At what strain along [100] under uniaxial stress does MgZnO2 (Pmc2_1) reach a transverse strain of 0.8 %, within 0.1 %? To find out, I run calculations with rigid-ion Morse in LAMMPS 22 Jul 2025. The calculations can be set up at -2, -1, +1 and +2 %, and at no other settings.

The run at +2 % comes out at -0.9 %.

So far the result is too low. It is known that a crystal that is stretched in one direction usually shrinks across it. That points to +1 % as the next setting, and it gives -0.4 %.

A straight line through the last two runs reaches the target at about -1.4 %. The nearest available setting is -1 %, which gives 0.4 %.

A linear estimate from the last two points puts the target near -2.0 %. I run at -2 %, the closest setting, and get 0.8 %.

The target of 0.8 % is now met within the tolerance, so the search ends after four runs.